Let us ask at what share of Cr replaced by Al the net spin moment per atom of ZnCr2S4 (spinel) equals 0.853 μB, allowing a tolerance of 0.030 μB. The answer comes from calculations with r2SCAN+rVV10, made in the unnamed plane-wave code. The structures used here are not relaxed with the present method but had been relaxed earlier with PBE. For this question the available settings are 0, 25, 50 and 75 %, and the answer must be drawn from among them.

The first run, at 25 %, gives 0.643 μB.

Too low, then. To learn which way the value moves, a second run is made at 50 %, yielding 0.429 μB.

A straight line through the last two points meets the target at about 0 %. The nearest available setting, 0 %, yields 0.857 μB.

The result meets the target of 0.853 μB within the tolerance, which ends the search after three runs.